I ask which of 12 films that contain bismuth has an ionisation energy of 5.263 eV, within 0.080 eV, and calculate the ionisation energy for one candidate at a time with PBEsol in Quantum ESPRESSO. The following table collects the band gaps of the candidates, taken from earlier calculations.

| candidate | crystal structure | film | band gap (eV) |
|---|---|---|---|
| Al4Ga2Bi3Sb3(11-20) | – | 9 Å, Bi at the surface | 0.5 |
| Ba2Bi2Se3O2(010) | C2/m | 4.2 Å | 2.3 |
| CaMg2Bi2(11-20) | P-3m1 | 7.1 Å | 0.4 |
| Bi4Te3S3(010) | Cm | 8.4 Å | 0.9 |
| BiSbSe3(100) | Pnma | 11.6 Å | 0.9 |
| Sc2BiBrO4(101) | P4/mmm | 3.6 Å | 2.4 |
| NaBiSe2(11-20) | R3m | 7.4 Å | 1.5 |
| Sc2BiSeBrO3(101) | – | 7 Å, Se at the surface | 2.6 |
| BaBiBrO2(100) | I4mm | 6.1 Å | 1.6 |
| BiPO4(001) | Cmcm | 14.4 Å | 3.8 |
| Ba2TaBiO6(010) | C2/m | 6.0 Å | 3.0 |
| AlBBiAs(11-20) | R3m | 3.9 Å | 1.1 |

Earlier results for films that contain bismuth show that those with a larger band gap mostly have a higher ionisation energy, and I use this to guide the choice. For AlBBiAs(11-20), the first candidate, the result is 4.995 eV. Since the result lies below the target, I choose a candidate with a larger band gap. It is NaBiSe2(11-20) (1.5 eV), and the result is 5.154 eV. Drawing a straight line through the two latest results, I expect the target at a band gap of roughly 1.8 eV. Among those left, BaBiBrO2(100), at 1.6 eV, is nearest, and I obtain 4.727 eV. Contrary to the rule of thumb, BaBiBrO2(100) lands further from the target. The band gap evidently does not decide everything, and the search goes on. To bring the value up I take Ba2Bi2Se3O2(010), whose band gap of 2.3 eV is larger. It yields 5.017 eV. A straight line through the last two results puts the target at a band gap of about 2.9 eV. Of the candidates left, Ba2TaBiO6(010) comes nearest with 3.0 eV, and it gives 5.320 eV. This crystal fits 5.263 eV, and it ends the search after five runs.